We wanted to find the strain along [100] under uniaxial stress at which Sn (I4/mmm) had a Fermi velocity of 14.962 ×10⁵ m/s, give or take 0.010 ×10⁵ m/s. For that we ran LDA in PySCF 2.15.1. We did not relax the structures in these runs. That had been done beforehand with r2SCAN. Only the settings -3.6, -2.4, -1.2 and 0 % are admissible for the calculations.

We opened with a run at 0 %. It returned 14.899 ×10⁵ m/s. That first run, at the outermost setting, gave a value that was too low. Nothing lay past it, so we went the other way to −2.4 %, and the result was 15.093 ×10⁵ m/s. Going by a straight line through the two latest results, the target sat at roughly −0.8 %. The closest setting on offer was −1.2 %, which came out at 14.962 ×10⁵ m/s. That landed within the tolerance, which ended the search.

All of the runs from above are collected in the table below, first to last.

```json
[
  {"strain (%)": 0, "mean Fermi velocity (×10⁵ m/s)": 14.899},
  {"strain (%)": -2.4, "mean Fermi velocity (×10⁵ m/s)": 15.093},
  {"strain (%)": -1.2, "mean Fermi velocity (×10⁵ m/s)": 14.962}
]
```